We want a crystal with a volume per atom of 12.44 Å³, within 0.30 Å³, from a list of 10 crystals that contain oxygen. Method: PET-OMat-S, program: UPET, one candidate per run. Here is the mean atomic mass for every candidate, known before the search:

```
candidate,mean atomic mass (u)
Zn2CdHgO4 (P3m1),63.47
Ag2SiPbO4 (P-6m2),64.38
HfNb3O8 (C2/m),48.77
GaHO2 (Pmn2_1),25.68
Li2CuO2 (Immm),21.88
VGaO4 (C2/m),30.78
Ba3SrNb2O9 (P-3m1),55.29
LaFeAsO (P4/nmm),71.42
Ti2NiCuO6 (R3),31.40
La2YScO6 (P4/mmm),50.77
```

In earlier results for crystals that contain oxygen, those with a higher mean atomic mass mostly showed a larger volume per atom. So we lean on the mean atomic mass when choosing. Run 1 is La2YScO6, and the volume per atom comes out as 14.81 Å³. Too high, so we chose Ti2NiCuO6, with a lower mean atomic mass of 31.40 u. It gives 10.42 Å³. Below target. Next is HfNb3O8, with a higher mean atomic mass (48.77 u). Result: 12.46 Å³. That matches 12.44 Å³ within the tolerance, so this is our crystal.